### Tuning the band gap of AlGa2InSe4 (P3m1) by varying the biaxial strain in the (0001) plane

The aim was a band gap of 0.986 eV for AlGa2InSe4 (P3m1), within 0.030 eV, by varying the biaxial strain in the (0001) plane. Calculations used PBE+D3(BJ) in VASP. Only -2, -1, 0, +1 and +2 % are available as settings for the runs.

A first calculation at 0 % yields 0.862 eV. This is too low. To find the direction, we made a second run at +1 %, which gives 0.654 eV. From a straight line through the last two results, the target lies at about -0.6 %. At -1 %, the closest setting, the value is 0.929 eV. The value moved toward the target but did not reach it. The next run, at -2 %, gives 0.995 eV. This is within the tolerance, and the search ends. By interpolation, the value would be exactly 0.986 eV at about -1.86 %.